Looking through crystals that contain bismuth for a given minimum direct gap

The question is which of 11 crystals that contain bismuth has a minimum direct gap of 0.157 eV, within 0.030 eV. We calculate the minimum direct gap with rVV10 in VASP, one candidate at a time. The table below lists the mean nearest-neighbour distance for every candidate, taken from earlier calculations.

| candidate | structure | mean nearest-neighbour distance (Å) |
|---|---|---|
| GeBi2Sb2Te7 | P3m1 | 3.101 |
| GeBi4Te7 | P-3m1 | 3.128 |
| InBiS3 | R3m | 2.711 |
| GeBi2Te4 | R-3m | 3.096 |
| Bi2TeSe2 | R-3m | 3.009 |
| Bi2Te3 | R3m | 3.161 |
| SnBiSbS4 | R3m | 2.819 |
| BiS2 | C2/m | 2.484 |
| GeBi3SbTe7 | P3m1 | 3.112 |
| GeBiSb3S7 | P3m1 | 2.753 |
| GeBi2Te2Se2 | R3m | 2.987 |

We can lean on what is known for crystals that contain bismuth. There, those with a larger mean nearest-neighbour distance have mostly shown a smaller minimum direct gap, and this guides the choice.

Let's begin with Bi2TeSe2. Its minimum direct gap is 0.448 eV.

The result is above the target, so we pick a crystal with a larger mean nearest-neighbour distance, namely Bi2Te3 at 3.161 Å, and get 0.168 eV.

So this crystal is the match, and the search ends after two runs.